Here the task is to find, among 13 point defects in crystals that contain titanium, a crystal whose substitution energy is 3.696 eV, with a tolerance of 0.100 eV. Each candidate is calculated separately with r2SCAN+rVV10, running the unnamed code.

For each candidate the change in volume per atom is already available from earlier calculations. I list them here.

| candidate | crystal structure | defect | change in volume (%) |
|---|---|---|---|
| BaCaTi2O6 | Amm2 | Sr-doped, cell of 40 atoms | -2.01 |
| Ti4Co7Ge6 | Im-3m | Sn-doped, cell of 34 atoms | 1.61 |
| TiSiC2 | R3m | Hf-doped, −1% biaxial strain in the (0001) plane, cell of 64 atoms | 0.39 |
| TiSnSe2S2 | P3m1 | Sb-doped, cell of 24 atoms | 3.04 |
| TiAlCu2 | Heusler | Ag-doped, cell of 32 atoms | 1.47 |
| TiAg | P4/nmm | Cd-doped, cell of 32 atoms | 0.49 |
| SrTiO3 | cubic perovskite | Y-doped, cell of 40 atoms | 4.62 |
| MgTiNi2Sb2 | I-42d | Cu-doped, cell of 24 atoms | 0.86 |
| Ti3NbSi2Ge2 | Pm | Ga-doped, cell of 32 atoms | 0.28 |
| Ti2O | CdI2 type | F-doped, cell of 27 atoms | 0.82 |
| TiCoSi | P-62m | Ni-doped, cell of 27 atoms | 0.20 |
| Ti3Pb2O8 | C2/m | Sb-doped, cell of 26 atoms | 0.52 |
| HfTi2N3 | P2/m | O-doped, cell of 24 atoms | 0.19 |

For point defects in crystals that contain titanium, I know from earlier results that the substitution energy mostly rises with the change in volume per atom. Where I need a higher substitution energy, I pick a candidate whose change in volume per atom is larger. I start with Cd-doped TiAg, whose substitution energy comes out at -0.113 eV. That is too low, so I turn to a crystal with a larger change in volume per atom: Y-doped SrTiO3, at 4.62 %. It gives 3.746 eV. This is near enough to 3.696 eV, and I take this crystal as the one sought.